Which biaxial strain in the (001) plane gives Si2Ge3Sn (Imm2) a mean nearest-neighbour distance of 2.4797 Å, within 0.0010 Å? Runs with SevenNet-0 in SevenNet are used to find it. Runs are available only at -2.4, -1.2, 0, +1.2 and +2.4 %.

Run one is at 0 % and gives 2.4700 Å. So far the result is too low. Because stretching a crystal usually moves its atoms apart, the search moved to +2.4 %. That run gave 2.4794 Å. The search finished after two runs. The last result is within the tolerance.